## What pressure gives In5As2P3 (R3m) the volume per atom we want?

We want the pressure at which In5As2P3 (R3m) has a volume per atom of 27.4 Å³, to within 0.1 Å³, and we find it with PW91 calculations in SIESTA. The choice is limited to the settings that can actually be calculated, namely 0, 1.5, 3 and 6 GPa.

The search opens at 0 GPa, with a result of 28.1 Å³. Physics gives a clear hint here, since pressure lowers the volume per atom. As the value so far is too high, the next step is 3 GPa, which yields 26.8 Å³. Drawing a straight line through the last two results puts the target near 1.6 GPa. We take 1.5 GPa, the closest setting on offer, and get 27.4 Å³. With this result inside the tolerance, the search is complete after three runs.

The following table gathers the runs from start to finish, in the order they were made.

```
pressure (GPa)  volume per atom (Å³)
0                               28.1
3                               26.8
1.5                             27.4
```